**Ni3IrSi2Ge2 (Pm): mean nearest-neighbour distance against biaxial strain in the (100) plane**

Ni3IrSi2Ge2 (Pm): which biaxial strain in the (100) plane gives a mean nearest-neighbour distance of 2.346 Å, to within 0.001 Å? Calculations with PBEsol in VASP should answer this. Only 0, +1.5, +3 and +4.5 % can be run, and nothing else is available.

Run 1, at 0 %, gives 2.330 Å. +1.5 % next, because the value is too low and stretching a crystal usually moves its atoms apart. Result: 2.337 Å.

The last two runs, joined by a straight line, meet the target at roughly +3.4 %. Using +3 %, the nearest available, gives 2.346 Å. Inside the tolerance, so search finished. Total: three runs.